To find a crystal with a transverse speed of sound of 2.4 km/s, within 0.1 km/s, among 8 crystals of space group P-4m2, we calculate the transverse speed of sound of the candidates one by one, with PET-MAD-S 1.6 in UPET 0.3.1.

For each candidate the mean nearest-neighbour distance is known from earlier calculations, and the values are as follows.

```
candidate    mean nearest-neighbour distance (Å)
Li2Zn2SbP                                  2.551
Ca3Hf3Si2C2                                2.439
Sr2CdSe2F2                                 2.567
B2PN                                       1.745
ZnPbP2                                     2.445
Al2PN                                      2.093
Ga2PN                                      2.105
InAlSb2                                    2.721
```

In earlier results for crystals of space group P-4m2, the mean nearest-neighbour distance and the transverse speed of sound mostly move in opposite directions: a larger mean nearest-neighbour distance tends to come with a lower transverse speed of sound. This informs which candidate we take.

Our first choice is InAlSb2. The result is 2.1 km/s. We are below the target, so we move to a smaller mean nearest-neighbour distance and take Sr2CdSe2F2 (2.567 Å). The result is 2.4 km/s. This is the crystal we were looking for, and the search ends here.